The question was at which biaxial strain in the (001) plane the volume per atom of Ta3VW2N6 (Pmm2) comes to 9.95 Å³, within 0.03 Å³. We answered it with PET-OMAD-S calculations in UPET. The accessible settings are restricted to -1.5, 0, +1.5 and +3 %.

The initial run at 0 % resulted in 10.14 Å³. So far the result is too high. It is known that stretching a crystal usually gives it more volume. The search therefore moves to −1.5 %. There the value is 9.94 Å³. This meets the tolerance. In total, the search required two runs.